Target: a mean nearest-neighbour distance of 2.100 Å within 0.001 Å for BaSrZrTiO6 (Pmm2). Variable: biaxial strain in the (001) plane. Calculations: PBEsol, the unnamed code. Only the settings 0, +1.5, +3 and +4.5 % are available for calculation.

Run 1 (+1.5 %): 2.112 Å. The value so far is too high. Since stretching a crystal usually moves its atoms apart, the next setting is 0 %, on the side this indicates. It gives 2.100 Å. The result lies within the tolerance around the target 2.100 Å. The search stops after two runs.